## Adjustment of biaxial strain in the (0001) plane to reach the required strain normal to the plane of Ir (hcp)

Objective: find the biaxial strain in the (0001) plane at which the strain normal to the plane of Ir (hcp) reaches 0.749 %, within 0.200 %. Method: LAK calculations in VASP. Only the settings -2, -1, +1 and +2 % can be run.

The first run, at +2 %, gives -1.424 %. A crystal that is stretched in a plane usually gets thinner across it. With the value too low, this points to +1 % as the next setting. Result: -0.725 %. From a straight line through the two latest results, the target falls at roughly -1.1 %. The closest available setting is -1 %. It yields 0.852 %. The result meets the target of 0.749 % within tolerance. The search ends after three runs.